## Data for crystals that contain zirconium: locating a given Young's modulus

A Young's modulus of 238 GPa, to within 9 GPa, is sought among 11 crystals that contain zirconium. Each candidate in turn is calculated with PET-MAD-S 1.6 in UPET.

The table below gives the mean nearest-neighbour distance of each candidate, taken from earlier calculations.

| candidate | structure | mean nearest-neighbour distance (Å) |
|---|---|---|
| ZrHfTiRuN4 | Pm | 2.152 |
| Zr3Hf3C5N | P31m | 2.312 |
| ZrAlAg | Imma | 2.811 |
| ZrHfRe4 | P6_3mc | 2.739 |
| ZrHfAl4 | F-43m | 2.782 |
| ZrTiN | Pmn2_1 | 2.148 |
| Zr2HfCN2 | I4/mmm | 2.286 |
| ZrTi3Si4 | Cc | 2.488 |
| ZrHfB2 | P4/mmm | 2.432 |
| ZrHf3N4 | Cmmm | 2.259 |
| ZrPtS4 | Imma | 2.446 |

Among crystals that contain zirconium, a larger mean nearest-neighbour distance has mostly gone with a lower Young's modulus in earlier results, and the choice of candidates is guided by this. The first calculation, for ZrHfRe4, yields 112 GPa. Since the result falls short of the target, ZrHfB2 is chosen next for its smaller mean nearest-neighbour distance of 2.432 Å. Its value is 237 GPa. The search therefore ends here, after two runs, with this crystal as the answer.